Goal: among 10 crystals of space group R3m, find one whose minimum direct gap is 4.40 eV within 0.10 eV. Calculations use AM05 in ABINIT, one crystal at a time. Before the calculations, the structures were relaxed with PBEsol.

For all candidates, the mean atomic mass is known in advance:

\begin{tabular}{lr}
\hline
candidate & mean atomic mass (u) \\
\hline
GaInP2 & 62 \\
AlInAs2 & 73 \\
B5As2P3 & 30 \\
CsPbCl3 & 89 \\
Al2AsP & 40 \\
InAlSb2 & 96 \\
ScAlMgO4 & 23 \\
MgZnAl3GaO8 & 26 \\
GaInN2 & 53 \\
HfTiPb2O6 & 74 \\
\hline
\end{tabular}

For crystals of space group R3m, those with a higher mean atomic mass mostly have a smaller minimum direct gap. We use this to choose the next candidate.

The first candidate is GaInN2. Its minimum direct gap comes out as 0.26 eV.

That falls short. A lower mean atomic mass should help, so we take MgZnAl3GaO8 with 26 u. It yields 3.98 eV.

Fitting a straight line to the last two results points to about 23 u in mean atomic mass. Among those left, ScAlMgO4 is nearest with 23 u. Its result is 4.41 eV.

That is the crystal we were after. The search ends.